Which of 17 crystals that contain vanadium has a minimum direct gap of 1.24 eV, within 0.09 eV? To answer this, we calculate the minimum direct gap of one candidate after another with r2SCAN in GPAW. Earlier work has established the formation energy of all candidates. The values are as follows.

```
candidate,structure,formation energy (eV/atom)
VAg3Se4,I-43m,-0.25
V2MoO8,Cmm2,-2.27
SrVN2,P2_1/c,-1.26
VTl3Se4,I-43m,-0.66
Rb2LiVS4,Fddd,-1.41
LuVO4,I4_1/amd,-3.23
K6NbVSe8,R3,-1.29
Li7VAs4,C2/c,-0.77
Cs2LiVS4,Fddd,-1.45
K2LiVS4,Fddd,-1.39
Ta3VO10,Pm,-2.89
Ta3VSe10,Amm2,-0.47
BiVO4,I4_1/amd,-2.09
TaNbV2O10,Pm,-2.62
MgVAsO6,Cm,-2.11
VFeSb,half-Heusler,-0.13
YVSe4,I4_1/amd,-1.21
```

Earlier results for crystals that contain vanadium show that those with a higher formation energy mostly have a smaller minimum direct gap. This guides the choice of the next candidate. The search starts at Rb2LiVS4, whose calculated minimum direct gap is 1.84 eV. As the result is too high, we proceed to Li7VAs4, whose formation energy of -0.77 eV/atom is higher. The calculation gives 1.27 eV. This crystal is therefore the one sought, and the search ends here.